This section follows a search for the share of Te replaced by S that gives YTlTe2 (R-3m) a Debye temperature of 221.1 K, within 3.0 K, the Debye temperature being calculated with PBEsol in VASP. Runs are possible at no settings other than 0, 25, 50, 75 and 100 %, so the question can be answered only to within the spacing of this set.

We begin at 100 %, where the calculation gives 251.9 K. The search began at an end of the available settings, where the result proved too high. With every remaining option on the opposite side, the natural next step was 75 %, and it produced 220.2 K. That is close enough to 221.1 K, so no further run is needed.